We look for the pressure that gives CuH4C5SN3 (P2_1) a volume per atom of 9.56 Å³, to within 0.08 Å³, using r2SCAN+D3(BJ) in VASP 6.6.1. We can run the calculations only at 0, 2, 4 and 6 GPa.

The run at 0 GPa gives 11.15 Å³. The current value is too high. Because pressure lowers the volume per atom, the search continues with 4 GPa and gets 9.73 Å³. The value moves toward the target but does not reach it, so we go further to 6 GPa: 9.32 Å³. No setting meets the target. The neighbouring settings 4 GPa and 6 GPa bracket 9.56 Å³, yet both miss the tolerance. 4 GPa comes closest at 9.73 Å³, and linear interpolation puts the target near 4.8 GPa.